Goal: a band gap of 3.977 eV, within 0.100 eV, among 10 crystals that contain zinc. One candidate per run, calculated with HSE06@PBE in GPAW. All calculations use structures relaxed earlier with PBEsol. Each candidate is listed with its known mean atomic mass:

| candidate | mean atomic mass (u) |
|---|---|
| Zn5PbTe5Se (P3m1) | 104 |
| Mg2ZnS3 (I-4m2) | 35 |
| Zn2In2O5 (P6_3/mmc) | 49 |
| Mg2ZnO3 (C2/m) | 27 |
| K2MgZnF6 (Fm-3m) | 28 |
| MgZnHg2S4 (Pmm2) | 77 |
| NaLaZnCd3P4 (Pm) | 69 |
| Mg2Zn2SiGeO8 (Imm2) | 29 |
| HfZn2SnO6 (P2_1/c) | 52 |
| Ca2ZnMoO6 (I4/m) | 34 |

For crystals that contain zinc, the band gap is mostly smaller where the mean atomic mass is higher, according to earlier results. The next candidate is chosen on this basis.

Zn5PbTe5Se comes first and gives 0.933 eV.

Since the value is too low, the next candidate is NaLaZnCd3P4, whose mean atomic mass is lower (69 u). Result: 1.339 eV.

This is too low, so the next candidate has a lower mean atomic mass: Mg2ZnS3, with 35 u. It gives 3.995 eV.

This crystal is the match, found after three runs.